To find which of 12 crystals of space group R3m reaches a longitudinal speed of sound of 10.02 km/s within 0.30 km/s, candidates are calculated in turn with GFN1-xTB in tblite.

The table below gives the known mean atomic mass of every candidate.

| candidate | mean atomic mass (u) |
|---|---|
| Si3Ge5Sn2 | 68.48 |
| In4BiAsP2 | 100.64 |
| Si3Sn | 50.74 |
| B2PN | 16.65 |
| AlB4N5 | 14.03 |
| Al2Ga3As4P | 59.38 |
| In2AsP | 83.88 |
| Si4GeC5 | 24.50 |
| Ga2AsP | 61.34 |
| Al2AsP | 39.96 |
| TiSi4C5 | 22.03 |
| Al2In3P5 | 55.33 |

The search is guided by a trend seen in earlier results for crystals of space group R3m, where a higher mean atomic mass mostly comes with a lower longitudinal speed of sound.

The search starts with AlB4N5. Its calculated longitudinal speed of sound is 13.07 km/s. Since the last result is too high, Al2AsP is chosen next for its higher mean atomic mass of 39.96 u. The calculation gives 6.02 km/s. A straight line through the last two results puts the target at a mean atomic mass of about 25.25 u. Of the candidates left, Si4GeC5 (24.50 u) comes nearest, and it gave 10.21 km/s. This crystal meets the requirement, and the search is complete after three runs.